This search looks among 11 crystals that contain phosphorus for a shear modulus of 51 GPa within 1 GPa. Each candidate is calculated in turn with LDA in CP2K 2026.2.

Each candidate's mean nearest-neighbour distance, taken from earlier calculations, appears in the following table.

```
candidate	structure	mean nearest-neighbour distance (Å)
Al2In2SbAsP2	Pmm2	2.47
Al3BP2N2	P-4m2	1.94
Al2AsP	Pmn2_1	2.37
BiPTe2S	R3m	2.80
GaAlP2	P3m1	2.34
In4Sb3P	Pmm2	2.67
GaIn2Sb2P	I-4m2	2.60
AlIn2AsP2	I-4m2	2.47
GaIn2Bi2P	I-4m2	2.64
AlIn2P3	P3m1	2.43
GaIn2AsP2	P3m1	2.45
```

For crystals that contain phosphorus, earlier results indicate that shear modulus mostly falls where mean nearest-neighbour distance is larger. The search uses this to pick candidates.

The search begins with In4Sb3P, which gives 25 GPa. Too low. Next is AlIn2P3, whose mean nearest-neighbour distance of 2.43 Å is smaller, with a result of 38 GPa. The value lies below the target. A candidate with a smaller mean nearest-neighbour distance is needed. GaAlP2, at 2.34 Å, gives 51 GPa. With this result the crystal that was looked for has been found.